Sought: the pressure at which Si2GeC (P3m1) has a density of 4.07 g/cm³, within 0.01 g/cm³. Calculated with PET-MAD-S 1.6 in UPET. No settings other than 0, 2, 4 and 6 GPa are available for runs.

A first run at 2 GPa yields 3.93 g/cm³.

The current value is too low. It is known that pressure raises the density. The next setting is therefore 6 GPa, giving 4.06 g/cm³.

This meets the target within the tolerance. The search ends after two runs.